### The band gap of crystals that contain silicon and a search for a chosen value

The task is to pick, from 9 crystals that contain silicon, one with a band gap of 6.7 eV, allowing 0.3 eV either way. The band gap of each candidate is calculated with r2SCAN+rVV10 in the unnamed plane-wave code, one at a time.

The table below lists the volume per atom for each candidate, taken from earlier calculations.

| candidate | structure | volume per atom (Å³) |
|---|---|---|
| SrSiH6 | R-3m | 9.6 |
| SiO2 | R32 | 15.8 |
| SiS2 | 2H-MoS2 type | 18.2 |
| SiO2 | CdI2 type | 9.3 |
| WSi2 | I4/mmm | 13.3 |
| CaSiH6 | R-3 | 8.4 |
| SiO2 | rutile | 7.8 |
| SiC | zinc blende | 10.3 |
| Ta2Si | I4/mcm | 15.9 |

Among crystals that contain silicon, earlier results show that the band gap is mostly smaller when the volume per atom is larger. This guided which candidate we tried.

The first candidate is WSi2, and its band gap comes out as 0.0 eV.

This is too low, so we next take a crystal with a smaller volume per atom: SiO2 (rutile), whose volume per atom is 7.8 Å³. It gives 6.6 eV.

With this result the crystal meets the requirement, and the search stops.